# Tuning the maximum zone-centre phonon frequency without LO shift of SiSnC2 (P6_3mc) by biaxial strain in the (0001) plane

At what biaxial strain in the (0001) plane would the maximum zone-centre phonon frequency without LO shift of SiSnC2 (P6_3mc) reach 870.85 cm⁻¹, within 1.00 cm⁻¹? Calculations with PBE in VASP 6.6.1 were used to find out. Only a fixed set of settings was available for the simulations: -2.4, -1.6, -0.8 and 0 %.

A first calculation at 0 % yielded 854.14 cm⁻¹.

The first run had used the setting at one end of the range, and its value came out too low. That left only settings on one side, so the next run used -1.6 %, which gave 870.80 cm⁻¹. This result fell within the tolerance, so no further runs were needed. In all, the search took two runs.